### Searching crystals of space group Pm-3m for a crystal of given linear thermal expansion coefficient at 300 K

Out of 13 crystals of space group Pm-3m, which has a linear thermal expansion coefficient at 300 K of 39.7 ×10⁻⁶/K, within 1.0 ×10⁻⁶/K? I computed candidates one after another with PBEsol in Quantum ESPRESSO. Previous calculations provide the Debye temperature for each candidate, listed below.

| candidate | elastic Debye temperature (K) |
|---|---|
| Na4BrCl3 | 277.06 |
| Sc3InO | 473.50 |
| Sc3PbC | 448.93 |
| CsK3I4 | 116.61 |
| KNa3Cl4 | 284.05 |
| La4PSe3 | 282.16 |
| CsK3F4 | 258.61 |
| LaB6 | 803.81 |
| K4HF3 | 330.64 |
| Sc4Sb3P | 335.84 |
| Ca4Te3Se | 266.91 |
| Sc3GaO | 530.56 |
| Sc3SnB | 491.71 |

The choice uses a trend from earlier results for crystals of space group Pm-3m: where the Debye temperature is higher, the linear thermal expansion coefficient at 300 K is mostly smaller.

LaB6 goes first and gives a linear thermal expansion coefficient at 300 K of 5.1 ×10⁻⁶/K. As the value fell short of the target, Sc3InO, whose Debye temperature is lower at 473.50 K, was calculated next and gave 10.8 ×10⁻⁶/K. Too low. A lower Debye temperature should help, so the next candidate is CsK3I4, with a Debye temperature of 116.61 K. It gives 43.9 ×10⁻⁶/K. Since the value is too high, the next candidate is CsK3F4, whose Debye temperature is higher (258.61 K). Result: 39.3 ×10⁻⁶/K. This hits the target: CsK3F4 at 39.3 ×10⁻⁶/K, after four runs in total.